# Ionisation energy screening across single layers

Among 13 single layers, a crystal with an ionisation energy of 5.856 eV ± 0.090 eV is sought. Candidates are calculated one by one with r2SCAN in GPAW 26.7.0. Structures: relaxed with PBEsol prior to the calculations reported here.

For each candidate, the band gap from earlier calculations is as follows.

| candidate | band gap (eV) |
|---|---|
| CdI2 | 2.97 |
| GeO | 2.63 |
| LuCl3 | 5.87 |
| PbTe | 1.43 |
| ZnBi2S4 | 1.57 |
| CdBi2S4 | 1.48 |
| Zr2Hf2Se3S5 | 0.92 |
| HgPSe2S | 1.88 |
| Sn2SeS | 1.24 |
| SnSe | 1.00 |
| HfPtSe4 | 0.40 |
| Na2SnH6S6 | 3.17 |
| GeBi2Te4 | 1.26 |

In earlier results for single layers, band gap and ionisation energy mostly rise together, with a larger band gap corresponding to a higher ionisation energy. Candidates are chosen accordingly. The search begins with Sn2SeS, for which the calculated ionisation energy is 4.385 eV. Below target, so the next choice is Na2SnH6S6, with a larger band gap of 3.17 eV. It yields 5.916 eV. This crystal satisfies the tolerance for the target value 5.856 eV, which ends the search after two runs.